### Finding the biaxial strain in the (0001) plane that gives LaNdBi2 (R-3m) a chosen volume per atom

In this part I wanted to find out at which biaxial strain in the (0001) plane the volume per atom of LaNdBi2 (R-3m) reaches 35.0 Å³, within 0.1 Å³. To answer this I ran calculations with PBE in VASP 6.6.1. The settings available to me were -3, -1.5, 0, +1.5 and +3 %, and no others.

I began with a run at +3 %, which gave 37.0 Å³.

The value so far was too high. Since stretching a crystal usually gives it more volume, I moved to +1.5 %, which gave 36.7 Å³.

I had moved in the right direction but was still short of the target, so my next run was at 0 %, further along. The result was 36.2 Å³.

I drew a straight line through my last two results, which crosses the target near -3.6 %. The nearest setting available was -3 %, giving 35.0 Å³.

Since this lies within the tolerance, I took it as the final result and stopped.